**Which share of Br replaced by I gives CsAuBr3 (I4/mmm) the wanted formation energy**

At which share of Br replaced by I does the formation energy of CsAuBr3 (I4/mmm) reach -0.996 eV/atom, within 0.007 eV/atom? We answer this with PBE calculations in VASP. The available runs cover 0, 33.3, 50, 83.3 and 100 % and no other settings.

At 50 %, the first calculation yields -0.925 eV/atom. This is too high, and one run does not show which way to move, so the second run goes to 83.3 %. It gives -0.872 eV/atom. A straight line through the two latest results meets the target near 5 %, so the next run uses 0 % and returns -0.996 eV/atom. The result matches the target of -0.996 eV/atom within the tolerance, and the search stops after three runs.